**How the strain along [0001] under uniaxial stress must be set to reach the wanted effective hole mass in Li2V3MnO8 (R3m)**

Which strain along [0001] under uniaxial stress gives Li2V3MnO8 (R3m) an effective hole mass of 2.16 mₑ, within 0.03 mₑ? Runs with revTPSS in VASP settle this. Structural relaxation had been carried out beforehand with PBE. Calculations can only be run at the following settings: -1.5, -1, -0.5 and 0 %.

At 0 % the result is 2.58 mₑ.

The first run, at the outermost setting, gave a value that is too high. With that, the search can only move in one direction. Next comes −0.5 %, with a result of 2.33 mₑ.

A straight line through the last two runs reaches the target at about −0.84 %. The nearest available setting is −1 %, which gives 2.16 mₑ.

This falls within the tolerance, which ends the search.